Search over 11 point defects in crystals that contain gallium for a defect formation energy of 6.053 eV, to within 0.200 eV. Calculations: PBEsol in the unnamed plane-wave code, one crystal at a time.

The candidates and their maximum shifts of a host atom, known from earlier runs:

```
candidate   crystal structure                                              defect  max. shift of a host atom (Å)
GaInAs2                 P-4m2          In vacancy (site 2 of 2), cell of 23 atoms                          0.477
GaMo4S8                 F-43m                 Ga-on-Mo antisite, cell of 26 atoms                          0.240
AlGa3In4N8                 Cm           N vacancy (site 2 of 8), cell of 31 atoms                          0.237
Ga5AsP4                    Cm    As-on-P antisite (site 3 of 4), cell of 30 atoms                          0.067
YGaO3                     R32  O vacancy (next to 2 Ga and 2 Y), cell of 39 atoms                          0.662
Ga5In2P7                 Imm2    Ga-on-P antisite (site 1 of 4), cell of 28 atoms                          0.142
Ga3In2P3S3               Pmm2          P vacancy (next to 4 Ga), cell of 32 atoms                          0.565
ScZrGa2Ge2               Amm2                        Sc vacancy, cell of 35 atoms                          0.150
GaAlP2                    R3m                        Ga vacancy, cell of 27 atoms                          0.539
ScGaCu2O4               P-3m1                 Ga-on-Sc antisite, cell of 32 atoms                          0.074
ScGaIn2O6                  R3                   In interstitial, cell of 41 atoms                          0.672
```

For point defects in crystals that contain gallium, a larger maximum shift of a host atom has mostly gone with a higher defect formation energy in earlier results. This guides the choice here. Began with the P vacancy in Ga3In2P3S3 and got 3.304 eV. Going to a larger maximum shift of a host atom because the value is too low: the In interstitial in ScGaIn2O6, maximum shift of a host atom 0.672 Å, result 5.952 eV. Match found: this is the crystal that was looked for. Search closed.